Finding the biaxial strain in the (001) plane that gives CrGa4 (C2/m) a target density

Question: at which biaxial strain in the (001) plane does the density of CrGa4 (C2/m) reach 6.64 g/cm³, within 0.02 g/cm³? Calculations with PBE in GPAW answer it. Runs are available only at -2, -1, 0, +1 and +2 %.

Starting at 0 % gives 6.81 g/cm³. Current value: too high. It is known that stretching a crystal usually lowers its density. That points to +1 %, which gives 6.73 g/cm³. The last two runs, joined by a straight line, point to about +2.1 %. The closest available setting is +2 %, which gives 6.65 g/cm³. This is within the tolerance. The search ends.